We want to find the biaxial strain in the (001) plane at which TiSi2O6 (C222) has an in-plane stress of -1.78 GPa, with a tolerance of 0.20 GPa. To do this, we run r2SCAN calculations in VASP at several settings. The available settings are -1.5, -0.75, +0.75 and +1.5 %. Any answer therefore has to be one of these values.

We begin at +0.75 % and obtain 0.84 GPa.

The result so far is too high. Since more stretching needs more tensile stress, the next setting should lie on the side that corrects this, so we ran -0.75 %, which gave -0.87 GPa.

The last two runs define a straight line, and it meets the target at about -1.55 %. Since -1.5 % is the nearest setting we can use, we run there and find -1.72 GPa.

That is close enough to the target of -1.78 GPa, and no further runs were needed. In total the search took three runs.